At which biaxial strain in its plane does the film height of NbSe2 (single layer) reach 3.326 Å, within 0.006 Å? We answer this with PBEsol calculations in GPAW. We can run calculations only at 0, +1.2, +2.4 and +3.6 %.

We start at 0 % and obtain 3.342 Å. Because the first run already sits at an extreme setting and its value is too high, the search can only move in one direction. The next run takes +2.4 % and yields 3.288 Å. From a linear estimate on the last two points, the target lies at about +0.7 %. The run at the nearest setting, +1.2 %, gives 3.314 Å. The target of 3.326 Å lies between the results for 0 % and +1.2 %, which are neighbouring settings, but neither result falls within the tolerance. The closest is +1.2 %, with 3.314 Å. A straight line between the two results reaches the target at about +0.7 %.